The aim here is to find the shear strain between [0001] and [1-100] at which the band gap of In5AsP4 (R3m) reaches 1.046 eV, within 0.004 eV. The calculations use HSE06 in VASP. All structures used here had first been relaxed with r2SCAN. Calculations were possible only at 0, +2.25, +4.5 and +6.75 %.

Starting with +6.75 %, we get 0.932 eV. Our first run used the outermost setting there is, and the value it gave is too low. That leaves just one side to explore, so we move on to +2.25 %, which yields 1.034 eV.

That moved in the right direction, though not far enough. The next run is further on, at 0 %, with 1.054 eV. The settings 0 % and +2.25 % are neighbours, and the target of 1.046 eV lies between their results, yet neither result falls within the tolerance. The closer of the two is 0 %, with 1.054 eV. A straight line between the two results reaches 1.046 eV at about +0.9 %.

All of the runs described above are gathered in the table that follows, in the order they were made.

| strain (%) | band gap (eV) |
|---|---|
| 6.75 | 0.932 |
| 2.25 | 1.034 |
| 0 | 1.054 |